Finding the biaxial strain in the (001) plane that gives BAs (zinc blende) a target density

For BAs (zinc blende) we ask which biaxial strain in the (001) plane gives a density of 5.12 g/cm³ within 0.02 g/cm³. The answer comes from a series of PBEsol calculations carried out in VASP. Our choice is restricted to -1.5, 0, +1.5 and +3 %, because these are the only settings at which a run can be done.

Our first calculation is at 0 %. It gives 5.22 g/cm³. So far the result is too high. We know that stretching a crystal usually lowers its density, and this tells us which side to move to. The next setting is +1.5 %, and it gives 5.11 g/cm³. This is close enough to 5.12 g/cm³, so the search is complete after two runs.